**Finding a crystal with the wanted elastic constant C12 among crystals of space group P-42_1m**

Which of 8 crystals of space group P-42_1m has an elastic constant C12 of 213 GPa, within 6 GPa? We calculate the elastic constant C12 one candidate at a time with PBEsol in the unnamed plane-wave code.

For each candidate, the formation energy from earlier calculations is as follows.

```
candidate  formation energy (eV/atom)
SnSiO4                          −2.15
HfSnO4                          −2.59
TiVO4                           −2.75
RuWO4                           −1.67
ScAgS2                          −1.25
MgTe3                           −0.23
YAgS2                           −1.39
GeSnO4                          −1.71
```

Past results for crystals of space group P-42_1m point the way: a higher formation energy has mostly come with a lower elastic constant C12, and the choice follows from that. Our first calculation is for GeSnO4 and gives 162 GPa. Below the target. SnSiO4 has a lower formation energy, −2.15 eV/atom, and gives 167 GPa. Too low a value calls for a lower formation energy. The candidate HfSnO4, with −2.59 eV/atom, is calculated next and gives 178 GPa. That is too low, so a crystal with a lower formation energy is next: TiVO4, whose formation energy is −2.75 eV/atom. It gives 213 GPa. So this is the one, and no further candidates need checking.